Goal: an ionisation energy of 9.165 eV, within 0.060 eV, among 8 films that contain magnesium. Method: HSE06@PBE in GPAW 26.7.0, applied to one candidate after another. The geometries come from an earlier relaxation with PBEsol.

Earlier calculations give the band gap of each candidate. The table lists these values.

```
candidate          crystal structure                     film  band gap (eV)
MgZn2Te3(11-20)                 P3m1                    8.7 Å          2.842
MgGeN2(100)                   Pna2_1                   13.7 Å          2.707
MgGe3SnO8(100)                     –  10 Å, Sn at the surface          4.557
Mg2Be4P3N(010)                    Cm                    7.0 Å          2.124
MgS(110)                   rock salt                    9.2 Å          2.481
Mg2Zn3F10(001)                     –   8 Å, Mg at the surface          6.630
MgZn2HgS4(11-20)                P3m1                    5.9 Å          3.231
Mg2Zn3CdO6(10-10)               P31m                   14.9 Å          3.139
```

The trend holds within films that contain magnesium. Earlier results link a larger band gap to a higher ionisation energy in most cases. So the band gap guides the choice.

We calculate MgGe3SnO8(100) first. Its ionisation energy is 6.888 eV.

We are below the target. We pick a crystal with a larger band gap. That is Mg2Zn3F10(001), with 6.630 eV, and it gives 9.148 eV.

This is the crystal we were looking for. Its result matches the target, 9.165 eV.